### Screening crystals of space group P3m1 for their minimum direct gap

This section describes a search among 15 crystals of space group P3m1 for a minimum direct gap of 2.29 eV, allowing 0.10 eV. Candidates are calculated one at a time with PBEsol+D3 in GPAW 26.7.0. Before these calculations, the structures were relaxed with a different method, PBEsol.

The known values of the mean atomic mass for all candidates are collected in the table below.

| candidate | mean atomic mass (u) |
|---|---|
| GaInN2 | 53.1 |
| MgCdS2 | 50.2 |
| CaZn3O4 | 37.5 |
| SiC | 20.0 |
| Ga2AsP | 61.3 |
| Zn3Cd3SeS5 | 64.4 |
| Mg4TeSe3 | 57.7 |
| MgZn2S3 | 41.9 |
| Ga3AsP2 | 57.7 |
| Mg3Te2Se | 67.8 |
| Al2GaN3 | 27.6 |
| Zn4TeSe3 | 78.3 |
| AlGaInAs3 | 72.7 |
| Zn6TeSe4S | 72.3 |
| MgZn2Te3 | 89.6 |

For crystals of space group P3m1, earlier results indicate that the minimum direct gap is mostly smaller where the mean atomic mass is higher. The choice of candidates follows this trend. Our first calculation is for Zn6TeSe4S, and the result is 0.38 eV. We are below the target, so a crystal with a lower mean atomic mass comes next. For Al2GaN3, with 27.6 u, the value is 3.05 eV. A linear estimate based on the last two points places the target at a mean atomic mass of roughly 40.3 u. We therefore calculate MgZn2S3, whose mean atomic mass of 41.9 u is closest, and obtain 2.24 eV. This is close enough to the target of 2.29 eV, so this is the crystal we set out to find.